**Target transverse speed of sound among crystals with the rock-salt structure**

Which of 11 crystals with the rock-salt structure has a transverse speed of sound of 2.624 km/s, within 0.050 km/s? Candidates are calculated one at a time with MACE-MPA-0 in MACE.

For all candidates, the mean atomic mass is known in advance, as listed below.

| candidate | mean atomic mass (u) |
|---|---|
| LaS | 85.5 |
| LaAs | 106.9 |
| InTe | 121.2 |
| AuS | 114.5 |
| InSe | 96.9 |
| ScSb | 83.4 |
| GaAs | 72.3 |
| TiC | 29.9 |
| CdTe | 120.0 |
| CeO | 78.1 |
| GeTe | 100.1 |

Earlier results for crystals with the rock-salt structure show that those with a higher mean atomic mass mostly have a lower transverse speed of sound. This guides the choice among the candidates. The first candidate is ScSb, with a transverse speed of sound of 2.731 km/s. This result is too high, so the next candidate should have a higher mean atomic mass. It is LaS, with a mean atomic mass of 85.5 u, and gives 2.652 km/s. This crystal is the one that was sought. Its value matches the target of 2.624 km/s within the tolerance.